This section finds the pressure that gives Y5Ge3 (P6_3/mcm) a density of 5.585 g/cm³, within 0.020 g/cm³. All runs used r2SCAN as implemented in VASP 6.6.1. Only 0, 1.5, 3 and 6 GPa are available as settings for the runs.

Starting at 0 GPa, we obtain 5.469 g/cm³. It is known that pressure raises the density. The result so far was too low, so the next setting was 3 GPa. This gave 5.678 g/cm³. A straight line through the last two runs points to about 1.7 GPa. The run at 1.5 GPa, the nearest setting, gives 5.577 g/cm³. With 5.577 g/cm³ at 1.5 GPa, the target is met after three runs.